To find the biaxial strain in the (100) plane that brings the density of MgSiAs2 (I-42d) to 3.590 g/cm³ (within 0.009 g/cm³), I ran a series of PBEsol calculations in VASP. For this I'm restricted to runs at -4.5, -3, -1.5 and 0 %.

First I tried -3 %. That gives 3.708 g/cm³. So far the value is too high. We know that stretching a crystal usually lowers its density, so the next setting I tried was 0 %. It gave 3.591 g/cm³. Since this is within the tolerance, I ended the search here.